The maximum atomic spin moment of crystals of four elements: locating a target value

Exercise: which of 12 crystals of four elements has a maximum atomic spin moment of 2.4 μB, within 0.1 μB? The maximum atomic spin moment is calculated with LDA (VWN) in FLEUR, one candidate at a time. The structures used here come from an earlier relaxation with r2SCAN. The table lists the density of states near the Fermi level for each candidate. These values come from earlier calculations.

```
candidate   structure  DOS within 0.2 eV of the Fermi level (states/eV per atom)
NbFePb2O6      P4/mmm                                                       0.32
SrCaRu2O6      P4/mmm                                                       0.70
Zr4CrC2N3      I4/mmm                                                       0.29
Sr2TaFeO6      P4/mmm                                                       0.27
TaFePb2O6      P4/mmm                                                       0.32
CoPt2RuSi4         Pm                                                       0.30
Nb2VCN2          I4mm                                                       0.75
HfNb2CrC4         R3m                                                       0.49
AlRuBi2O6         R-3                                                       0.49
Nb2CrCN2        P-3m1                                                       0.34
Ba2NbFeO6      P4/mmm                                                       0.27
TaRuPb2O6      P4/mmm                                                       0.43
```

Among crystals of four elements, a higher density of states near the Fermi level mostly goes with a smaller maximum atomic spin moment. This is known from earlier results, and it guides our choice. First we calculate TaFePb2O6. This gives 3.2 μB. The value exceeds the target. Next is TaRuPb2O6, with a higher density of states near the Fermi level, namely 0.43 states/eV per atom. The calculation gives 0.3 μB. Draw a straight line through the last two points. It meets the target near a density of states near the Fermi level of 0.35 states/eV per atom. The closest remaining candidate is Nb2CrCN2 (0.34 states/eV per atom). The result is 2.4 μB. So this is the crystal we wanted. The search took three runs.